Searching crystals that contain scandium for a given density

Among 13 crystals that contain scandium, the search looks for one with a density of 4.130 g/cm³ (within 0.200 g/cm³). Each candidate is calculated separately with SevenNet-l3i5+D3(BJ) in SevenNet 0.13.0. Each candidate's mean atomic mass was available from the start and is listed below.

| candidate | mean atomic mass (u) |
|---|---|
| YScAl2O6 (P-3m1) | 28.4 |
| CuScO2 (R-3m) | 35.1 |
| ScVCl8 (P2) | 37.9 |
| ScAlO3 (C2/m) | 24.0 |
| LaScAl2O6 (I-42m) | 33.4 |
| ScPdSb (half-Heusler) | 91.0 |
| ScIn3N4 (P3m1) | 55.7 |
| GdScO3 (Pnma) | 50.0 |
| LuScO3 (P3m1) | 53.6 |
| ScIn3O6 (R3) | 48.5 |
| LaScFeBiO6 (R3) | 54.5 |
| LaYScAlO6 (R3) | 39.6 |
| ScAl2GaO6 (P-3m1) | 26.5 |

Within crystals that contain scandium, previous results show a link between the two properties: a higher mean atomic mass mostly means a higher density. The next candidate is chosen with this in mind. First, GdScO3 is calculated. Its density is 6.641 g/cm³. That is above the target. The next candidate therefore has a lower mean atomic mass: ScAlO3, at 24.0 u, which gives 3.517 g/cm³. Drawing a straight line through the last two points gives a mean atomic mass of roughly 29.1 u for the target, and the nearest remaining candidate, YScAl2O6 (28.4 u), yields 4.244 g/cm³. The search stops here, since this crystal is the one that was looked for.